A search was made for the biaxial strain in the (110) plane at which the strain normal to the plane of AlPtMo6 (Pm-3) equals 1.468 % to within 0.100 %, using PBEsol as implemented in VASP. Calculations are available only at -1.6, -0.8, +0.8 and +1.6 %, so the search is confined to these settings.

Starting at +0.8 %, the calculation gives -0.667 %.

Because a crystal that is stretched in a plane usually gets thinner across it, a result that is too low points to the side of the range where -1.6 % lies, and the run at that setting gave 1.418 %. That result falls within the tolerance, which brought the search to an end.